The goal is to find the biaxial strain in its plane at which the film height for Ge2PbC3 (single layer) comes to 7.565 Å, within 0.007 Å. I ran PBEsol calculations in Quantum ESPRESSO at several settings. Only 0, +1.2, +2.4 and +4.8 % are available as settings for the runs, so intermediate values can't be checked directly.

The first run, at 0 %, gives 7.587 Å.
That first value was too high, and because it came from the setting at the edge of the range, there's just one direction left to try. +2.4 % came next and gave 7.526 Å.
A straight line through the last two runs hits the target at about +0.9 %. The nearest setting available is +1.2 %, which gives 7.552 Å.
No setting hits the target here. 0 % and +1.2 % are neighbours, and 7.565 Å lies between their results, but neither lands within the tolerance. The closest is +1.2 %, with 7.552 Å. A straight line between the two results reaches 7.565 Å at about +0.8 %.